Crystals that contain cadmium: selection by transverse speed of sound

Search across 12 crystals that contain cadmium. Target transverse speed of sound: 1.676 km/s ± 0.060 km/s. Each candidate is run with SevenNet-0 in SevenNet. For each candidate, mean nearest-neighbour distance is already known from earlier calculations:

| candidate | structure | mean nearest-neighbour distance (Å) |
|---|---|---|
| CdSe | zinc blende | 2.6899 |
| ZnCd3Te2Se2 | P3m1 | 2.6787 |
| Mn2CdO4 | I4_1/a | 2.0064 |
| ZnCd3S4 | P-43m | 2.4552 |
| Cd7Te4Se2S | Cm | 2.7119 |
| CdO | wurtzite | 2.2261 |
| Mg2ZnCd2Te5 | R3m | 2.7881 |
| MgCdSi2As4 | I-4 | 2.4602 |
| Cd6TeSeS4 | P3m1 | 2.6059 |
| CaMgCdO3 | C2/m | 2.1576 |
| MgAlGa3CdO8 | R3m | 1.9899 |
| KCdF3 | cubic perovskite | 2.4228 |

Earlier results on crystals that contain cadmium show a trend: where mean nearest-neighbour distance is larger, transverse speed of sound is mostly lower. Candidates are chosen with this in mind. Starting with CaMgCdO3, the transverse speed of sound comes out as 2.837 km/s. Result too high. Next candidate CdSe, mean nearest-neighbour distance 2.6899 Å, larger than before. Result 1.559 km/s. Linear estimate: mean nearest-neighbour distance near 2.6412 Å. Cd6TeSeS4, at 2.6059 Å, is nearest among those left and gives 1.647 km/s. Search closed. Cd6TeSeS4 reaches 1.647 km/s against a target of 1.676 km/s.